### Finding the share of P replaced by Sb that gives Al3In3As2P4 (Cm) a chosen Young's modulus

At which share of P replaced by Sb does the Young's modulus of Al3In3As2P4 (Cm) come to 64 GPa, within 2 GPa? I used MACE-MPA-0+D3(BJ) calculations in MACE 0.3.16 to find out. My runs can be set up at 25, 50, 75 and 100 % and nowhere else.

At 75 %, the first run gives 61 GPa.

Too low, but from one run alone I could not tell which way to move. A second run at 50 % gives 70 GPa. The target of 64 GPa lies between the results for 50 % and 75 %, two neighbouring settings, but neither result is within the tolerance. The closer of the two is 75 %, with 61 GPa. A straight line between the two results reaches 64 GPa at about 67 %.